The question here is at which biaxial strain in the (0001) plane the volume per atom of KSbN2O8 (R-3) reaches 12.12 Å³, within 0.03 Å³. We answer it with PET-OMat-S calculations in UPET. The settings we can run are -3, -1.5, 0, +1.5 and +3 %, and those are the only ones available to us.

The first run is at 0 %, and it gives 12.32 Å³. Here the physics tells us where to go: stretching a crystal usually gives it more volume. Our value is too high, so we step to −1.5 % and get 12.14 Å³. That falls within the tolerance, so we are done.